Calculations with PBEsol in VASP, made one candidate at a time, are used to find which of 8 crystals that contain strontium reaches a mean nearest-neighbour distance of 2.0612 Å, within 0.0200 Å. For every candidate, the mean atomic mass is known in advance:

```
candidate             structure  mean atomic mass (u)
SrTi2GeO6                  P4mm                    35
KSrH3          cubic perovskite                    26
BaSrMn2F12                 R-3m                    35
Sr2ZnWO6                 P2_1/c                    52
Sr4TaNbAl2O12            I4/mmm                    44
SrSe2C2N2                  C2/c                    43
SrCo2As2                 I4/mmm                    71
SrPd2Ge2                 I4/mmm                    89
```

Previous results for crystals that contain strontium suggest a useful rule: where the mean atomic mass is higher, the mean nearest-neighbour distance is mostly larger too. The search makes use of this.

Beginning with BaSrMn2F12, we obtain a mean nearest-neighbour distance of 1.9216 Å.

To bring the value up, the next choice has a higher mean atomic mass: SrSe2C2N2, at 43 u, giving 1.5669 Å.

Contrary to the rule of thumb, SrSe2C2N2 takes us further from the target, a reminder that the mean atomic mass is not the whole story. We carry on. Since the value is below the target, a crystal with a higher mean atomic mass comes next. SrPd2Ge2, whose mean atomic mass is 89 u, yields 2.6766 Å.

To bring the value down, the next choice has a lower mean atomic mass: Sr2ZnWO6, at 52 u, giving 2.0584 Å.

This is the crystal being sought, so the search ends here.